Picking a crystal by its band gap among films that contain magnesium

The goal: among 11 films that contain magnesium, find a band gap of 1.9 eV. Within 0.1 eV is fine. The band gap comes from PBE, run in the unnamed code, candidate by candidate.

First, the mean nearest-neighbour distance of each candidate. These come from earlier calculations.

| candidate | crystal structure | film | mean nearest-neighbour distance (Å) |
|---|---|---|---|
| MgGeO3(0001) | R-3 | 13.9 Å | 1.92 |
| MgZn3Cd2O6(10-10) | P31m | 5.1 Å | 1.96 |
| Mg2Ti2TlAg2Pb(110) | – | 10 Å, Pb at the surface | 2.86 |
| Mg3HgSeS3(11-20) | P3m1 | 4.1 Å | 2.48 |
| Mg4SiGe(101) | P4/mmm | 10.9 Å | 2.72 |
| MgIn5(10-10) | P-62m | 15.1 Å | 3.20 |
| Mg2Cd2TeSe3(11-20) | P3m1 | 8.8 Å | 2.61 |
| MgAlIn5(100) | – | 12 Å, Mg at the surface | 3.07 |
| MgGeN2(11-20) | P3m1 | 4.9 Å | 1.86 |
| MgIn3(100) | I4/mmm | 4.6 Å | 3.20 |
| MgZn3O4(11-20) | R-3m | 4.6 Å | 2.03 |

Earlier results for films that contain magnesium show a pattern. Those with a larger mean nearest-neighbour distance mostly have a smaller band gap. We use that to pick the next candidate. First candidate: MgGeO3(0001). Result: 3.6 eV. Too high. So next we want a larger mean nearest-neighbour distance. That's Mg2Cd2TeSe3(11-20), at 2.61 Å. It gives 1.9 eV. That is close enough to 1.9 eV. We are done after two runs.